Films with (001) faces: looking for a given electron affinity

The task is to find which of 14 films with (001) faces has an electron affinity of 3.9 eV, within 0.1 eV. We calculate the electron affinity for one candidate at a time with r2SCAN in VASP. The crystal structures had been relaxed with LDA before these calculations. Here are the band gaps of the candidates, all from earlier calculations.

\begin{tabular}{lrrr}
\hline
candidate & crystal structure & film & band gap (eV) \\
\hline
SrPb2S3(001) & – & 9 Å, Pb at the surface & 1.41 \\
SiO2(001) & – & 9 Å, O at the surface & 4.33 \\
MgSiO3(001) & Pnma & 9.5 Å & 4.29 \\
Fe3Te2S4(001) & – & 8 Å, Te at the surface & 0.38 \\
Sn2Pb3S5(001) & – & 15 Å, Sn at the surface & 0.73 \\
Ba2SrS3(001) & – & 9 Å, Ba at the surface & 2.31 \\
PbS(001) & – & 15 Å, Pb at the surface & 0.92 \\
RbAgF2(001) & – & 11 Å, Ag at the surface & 2.31 \\
ZrHfO4(001) & P2\_1/c & 10.7 Å & 4.15 \\
BaSrSnO4(001) & – & 13 Å, Sr at the surface & 3.51 \\
SrCa2S3(001) & – & 9 Å, Ca at the surface & 2.92 \\
RbKF2(001) & – & 11 Å, K at the surface & 6.11 \\
AgTcO4(001) & I4\_1/a & 11.1 Å & 1.25 \\
Ti3O5(001) & Cmcm & 4.9 Å & 1.21 \\
\hline
\end{tabular}

Within films with (001) faces, earlier results link the two properties. Crystals with a larger band gap mostly have a smaller electron affinity, and we pick the next candidate with this in mind.

For MgSiO3(001), the first crystal we try, the result is 2.7 eV. Too low. We pick SrCa2S3(001), whose band gap is smaller at 2.92 eV, and obtain 2.3 eV. The result for SrCa2S3(001) breaks the rule of thumb, a reminder that the band gap is not the only factor. The search continues. Since the result is too low, the next candidate should have a smaller band gap. We take PbS(001) (0.92 eV) and get 3.3 eV. That is too low, so we move to a crystal with a smaller band gap: Fe3Te2S4(001), at 0.38 eV. It gives 4.2 eV. A straight line through the last two results puts the target at a band gap of about 0.56 eV. Among the remaining candidates, Sn2Pb3S5(001) comes nearest (0.73 eV), and it gives 3.9 eV. That matches the target within the tolerance, and the search ends with this crystal.